This search looks among 13 crystals that contain selenium for one with a density of 5.743 g/cm³, within 0.090 g/cm³. Candidates are calculated one by one with PBE in VASP. For each candidate, the known mean atomic mass is shown in the table.

| candidate | mean atomic mass (u) |
|---|---|
| Cd3Sn3Se5S (P3m1) | 93.36 |
| MgCd4Se2S3 (Cm) | 72.81 |
| LiCuAu2Se2 (P-6m2) | 103.73 |
| ZrHfSe4 (Pmmn) | 97.60 |
| GeSnSe2 (P4/mmm) | 87.32 |
| GaSb3Te5Se (Pm) | 115.20 |
| Cd2TeSe (Amm2) | 107.85 |
| RbKSeBr6 (P4/nmm) | 75.88 |
| ZnCd3HgTe4Se (C222) | 119.26 |
| Ga2Tl2Te3Se (Cmcm) | 126.25 |
| KBiP2Se6 (P2_1) | 78.39 |
| LuAlGa2Se6 (R3) | 81.52 |
| Zn2CdSe3 (P3m1) | 80.01 |

Earlier results for crystals that contain selenium show a trend. Those with a higher mean atomic mass mostly have a higher density. We use this to guide the choice.

The first candidate is ZrHfSe4. Its density comes out at 6.731 g/cm³. The result is above the target. The next choice is GeSnSe2, with a lower mean atomic mass of 87.32 u. It gives 5.717 g/cm³. This is the crystal we were looking for. No more candidates are needed.